Problem: which of 13 crystals with the half-Heusler structure has a transverse speed of sound of 3.049 km/s, within 0.050 km/s? The transverse speed of sound is calculated with PET-OMAD-S in UPET, one candidate at a time. The mean atomic mass of each candidate is already known:

```
candidate  mean atomic mass (u)
LiZnP                     34.43
TaRuSb                   134.59
NaSrAs                    61.84
LuPtSb                   163.94
ZrRuSb                   104.68
HfNiGe                   103.27
NbFeSb                    90.17
AlGaAu                    97.89
LiCdN                     44.45
TiNiSn                    75.09
HfNiSn                   118.63
ScNiSb                    75.14
HfNiSi                    88.42
```

Earlier results for crystals with the half-Heusler structure show that those with a higher mean atomic mass mostly have a lower transverse speed of sound. This guides the choice of the next candidate.

The first candidate is TaRuSb, with a transverse speed of sound of 2.226 km/s. Below the target: a lower mean atomic mass is needed, and HfNiSi, at 88.42 u, gives 2.981 km/s. Since the value is too low, the search moves to a lower mean atomic mass. The choice is ScNiSb (75.14 u), which gives 3.039 km/s. This is the crystal that was looked for, so the search ends here.